Finding the share of Se replaced by S at which As2Se3 (single layer) reaches a given ionisation energy

Problem: find the share of Se replaced by S for which the ionisation energy of As2Se3 (single layer) equals 5.603 eV within a tolerance of 0.030 eV. Calculations use PBEsol in VASP. Consider only 0, 33.3, 83.3 and 100 %, since runs at any other setting are not possible here.

We begin at 33.3 % and obtain 5.315 eV.

The first value lies below the target. A second run at 0 % is needed to find the direction, and it yields 5.199 eV.

The last step went the wrong way. The next run is therefore at 100 %, on the other side, and gives 5.775 eV.

A linear estimate based on the last two runs gives about 70 %. At 83.3 %, the nearest available setting, the result is 5.624 eV.

This meets the target: at 83.3 % the value is 5.624 eV. The search took four runs.